At which strain along [100] under uniaxial stress does the volume per atom of HfSnPb2O6 (Pmm2) reach 13.989 Å³ within 0.008 Å³? Determined by calculations with PET-OMAD-S in UPET 0.3.1. Runs are possible only at -0.8, 0, +0.8 and +1.6 %.

At 0 % the value is 13.877 Å³. Current value: too low. Because stretching a crystal usually gives it more volume, the search moves to +1.6 % and obtains 13.990 Å³. That matches 13.989 Å³ within tolerance, and the search stops here, after two runs.